This search covers 15 crystals of space group C2/m. The goal is a formation energy of −2.5156 eV/atom within 0.1000 eV/atom, and candidates are calculated one after another using PBE in SIESTA 5.4.2.

Each candidate's mean atomic mass is known beforehand and appears in the table below.

```
candidate	mean atomic mass (u)
TiW5N6	87.59
LuGaO3	58.54
TaNbW2	160.38
VMn3O8	28.65
Ti3Te4	93.43
VO2	27.65
ZnAl4CdO8	29.55
Ni4Pt3	117.14
Li2Au3Sn	120.58
Y4HfTi2SnO14	44.21
Fe7Ni	56.20
Li2ScSbS4	38.60
Na2IrO3	47.70
Ca6GaAu	63.40
ZrTaCo4Si4	62.02
```

For crystals of space group C2/m, previous results indicate that the formation energy mostly rises with the mean atomic mass: a higher mean atomic mass tends to mean a higher formation energy. The choice of candidate follows this trend. Starting with TiW5N6, we obtain −0.4098 eV/atom. Since the value is too high, the next choice is VO2, whose mean atomic mass of 27.65 u is lower. It yields −2.5659 eV/atom. That meets the requirement, and this crystal is the one the search was after. The search took two runs.